### Log: volume per atom of ZrTiSiGe (Pm) as a function of biaxial strain in the (001) plane

Using PBEsol in GPAW, I vary the biaxial strain in the (001) plane until the volume per atom of ZrTiSiGe (Pm) is 16.306 Å³ to within 0.030 Å³. Runs are possible at -1.5, -0.75, 0, +0.75 and +1.5 % and at no other setting.

Starting at 0 %, I get 16.519 Å³.

Result is too high. From physics, stretching a crystal usually gives it more volume. Next I ran -1.5 %, and it gave 16.255 Å³.

I picked -0.75 %, between -1.5 % and 0 %, because the target lies between their results. It gives 16.385 Å³.

Neither -1.5 % nor -0.75 % gets within tolerance of the target, although 16.306 Å³ lies between their results and they are adjacent settings. I note -1.5 % as the closest, with 16.255 Å³. A straight line through both results crosses 16.306 Å³ at about -1.21 %.